## Tuning NiPd (R-3m) to a set lattice parameter c through the share of Ni replaced by Co

Target: a lattice parameter c of 12.5209 Å for NiPd (R-3m), within 0.0020 Å. The share of Ni replaced by Co is varied. Runs use PBEsol in VASP 6.6.1. Runs are available only at 0, 6.25, 12.5 and 25 %.

The first run is at 25 %. It gives 12.5434 Å. The first run used the setting at the end of the range, and its value was too high. Only settings on one side remain. The next run uses 12.5 % and gives 12.5393 Å. The value moved the right way, not far enough. Going on to 0 % gives 12.5102 Å. By a straight line through the last two results, the target lies near 4.6 %. So the next run is at 6.25 %. It gives 12.5207 Å. That is close enough to 12.5209 Å. Search done after four runs.